# Screening sheets that contain tellurium by band gap

Among 10 sheets that contain tellurium, one with a band gap of 0.895 eV, within 0.020 eV, is sought. Each candidate gets a separate PBE+D3 calculation in SIESTA 5.4.2. The mean nearest-neighbour distance of every candidate is known from earlier calculations:

```
candidate                        form  mean nearest-neighbour distance (Å)
Bi2Sb2Te3Se3             single layer                                2.943
Sb2TeSe2                 single layer                                2.801
Sb2Te2Se                 single layer                                2.870
GaInTe2                  single layer                                2.719
Sb2TeSeS                 single layer                                2.897
Sb2Te3                   single layer                                2.957
BiSb3Te3Se3              single layer                                2.910
GeSnSb4Te8               single layer                                3.007
InBi2SbTe6               single layer                                3.053
Bi2Te2Se      turned 180°, Te over Te                                3.085
```

For sheets that contain tellurium, earlier results show mean nearest-neighbour distance and band gap mostly moving in opposite directions. A larger mean nearest-neighbour distance therefore points to a smaller band gap.

The first candidate is GaInTe2, with a band gap of 1.288 eV. Too high, so the search moves to a larger mean nearest-neighbour distance and takes Sb2Te2Se (2.870 Å), which yields 0.907 eV. The target is met by Sb2Te2Se, at 0.907 eV, after two runs.